The aim here is to find the share of Pt replaced by Au at which Pt (fcc) attains a transverse speed of sound of 1.442 km/s, to within 0.030 km/s. The transverse speed of sound is computed with PBEsol in VASP 6.6.1. Calculations are available only at the following settings: 0, 25, 50, 75 and 100 %.

The first run, at 0 %, gives 1.750 km/s. With the extreme setting already giving too high a value, the search can only proceed in one direction. The next run therefore uses 50 %, and the value it gives is 1.423 km/s. The value falls within the tolerance, and the search stops here, having used two runs. Interpolated between the runs, the setting for exactly 1.442 km/s is about 47.1 %.